This part of the data set records a search for the biaxial strain in the (001) plane that brings the band gap of Na2Li3F5 (I4/mmm) to 6.69 eV, to within 0.03 eV, using calculations with PBEsol in Quantum ESPRESSO. Runs can be carried out at -3, -1.5, 0, +1.5 and +3 % and at no other settings.

The first run, at 0 %, gives 6.88 eV. The result is too high, but one run cannot show which way the setting should change, so the next calculation is done at +1.5 %. It gives 6.71 eV. This is within the tolerance of the target, so the search ended here after two runs.